Biaxial strain in the (001) plane required for a target density of SiO2 (rutile)

At which biaxial strain in the (001) plane does the density of SiO2 (rutile) reach 4.266 g/cm³, within 0.010 g/cm³? Calculations with BKS in LAMMPS answer this. Runs can be performed at -2, -1, 0, +1 and +2 % and at no other setting.

Starting at +2 % gives 4.238 g/cm³.

Because stretching a crystal usually lowers its density, a value that is too low calls for a move to +1 %. That setting gives 4.300 g/cm³. Between the neighbouring settings +1 % and +2 %, the results pass the target 4.266 g/cm³ without either coming within the tolerance. Setting +2 % comes closest, with 4.238 g/cm³. By linear interpolation the target would be reached at about +1.5 %.